I looked for the pressure that brings the lattice parameter c of Ta2SO4 (C2/m) to 5.716 Å, within 0.010 Å, using PBEsol in SIESTA. Keep in mind that runs are only possible at 0, 1.5, 3 and 6 GPa, so the answer has to be one of those settings.

I started at 0 GPa and got 5.957 Å. The current value is too high, and pressure usually shortens the lattice parameters. That makes 3 GPa the sensible next step. It gave 5.849 Å.

A straight-line fit to the last two runs points to about 6.7 GPa. The nearest setting is 6 GPa, with a result of 5.711 Å. Good enough, as it's inside the tolerance, and the search ends there.